We want to find, among 11 crystals that contain fluorine, one with a band gap of 6.80 eV, give or take 0.30 eV. I calculate the band gap with r2SCAN0 in VASP for one candidate after the other. These values were computed on structures that had already been relaxed with PBE. The mean atomic mass of each candidate is already known and is listed below.

```
candidate	structure	mean atomic mass (u)
Cd2SnF6	I4/mmm	50.84
ScF3	ReO3 type	25.49
YF3	ReO3 type	36.48
Cd2SnF6	Cmmm	50.84
Pb2ClOF	Cmme	96.97
BaZnBO3F	P-6	40.07
CuF	wurtzite	41.27
BaMgBO3F	P-6	34.21
Ba3Mg2ZnB3O9F3	R3	36.16
Cd2SnF6	Cmcm	50.84
YSc2F9	P-3m1	29.15
```

What helps here is that, for crystals that contain fluorine, earlier results show a higher mean atomic mass mostly going with a smaller band gap. I picked candidates on that basis.

The first candidate was Cd2SnF6 (Cmcm), with a band gap of 4.56 eV.

Since the result is below the target, I moved to a lower mean atomic mass and took BaMgBO3F (34.21 u), which gave 6.86 eV.

That matches the target of 6.80 eV within the tolerance, so this is the crystal I was looking for. It took two runs to find it.